Using VASP and PBEsol, we look for the biaxial strain in the (001) plane at which the calculated mean nearest-neighbour distance of Si3Ge2Sn3C4 (Cm) equals 2.041 Å, allowing a deviation of 0.001 Å. Keep in mind that runs are available only at -1.6, -0.8, 0, +0.8 and +1.6 %, so the answer has to be one of these values.

The first calculation, at 0 %, yields 2.052 Å. Our current result is too high, and we know that stretching a crystal usually moves its atoms apart. This tells us which side of the range to search, and the next run, with -0.8 %, gives 2.046 Å. A linear estimate from the last two runs puts the target at roughly -1.47 %. The nearest setting available is -1.6 %, which gives 2.041 Å. Since the value now falls within the tolerance, no further runs are needed, and the search finishes after three runs.

Here are all the runs from this section, listed in the order they were carried out.

```
strain (%)  mean nearest-neighbour distance (Å)
0                                         2.052
-0.8                                      2.046
-1.6                                      2.041
```